# Matching a density specification within crystals of space group Imm2

Using VASP with PBE, 11 crystals of space group Imm2 are screened one at a time for a density of 2.0 g/cm³, within 0.2 g/cm³. Already available for all candidates is the mean atomic mass, shown below.

| candidate | mean atomic mass (u) |
|---|---|
| HS | 16.53 |
| SrCl2 | 52.84 |
| Ga3P2N | 47.52 |
| PbSe | 143.09 |
| BAs | 42.87 |
| AlGa2P3 | 43.23 |
| AlAs | 50.95 |
| BeH2 | 3.68 |
| SiGe5 | 65.21 |
| ZnGe2N4 | 38.10 |
| GaAs | 72.32 |

Earlier results for crystals of space group Imm2 show that those with a higher mean atomic mass mostly have a higher density. This guides the choice of candidates.

First up is SiGe5, at 4.7 g/cm³. With the result too high, the search moves to BeH2, whose mean atomic mass is 3.68 u, a lower value. It yields 1.0 g/cm³. The next choice follows a straight line through the last two results, which reaches the target at a mean atomic mass near 20.31 u. Nearest remaining is HS (16.53 u), with 1.9 g/cm³. The crystal meets the requirement, so no further candidates are checked. Total: three runs.